# Finding the share of V replaced by Ta that gives V (bcc) a wanted maximum zone-centre vibration frequency

We want the maximum zone-centre vibration frequency of V (bcc) to come to 252 cm⁻¹, within 5 cm⁻¹, by changing the share of V replaced by Ta. Calculations with PBEsol in VASP show when it does. The choice is limited to 0, 25, 50, 75 and 100 %, the only settings at which runs can be made.

We start at 0 % and get 269 cm⁻¹. The first result, taken at an end of the range, was too high. That leaves settings on one side only, so we go on with 50 %, which yields 232 cm⁻¹. From the last two runs, a linear estimate puts the target at about 23 %. At 25 %, the nearest available setting, the result is 250 cm⁻¹. This is within the tolerance, so the search stops here.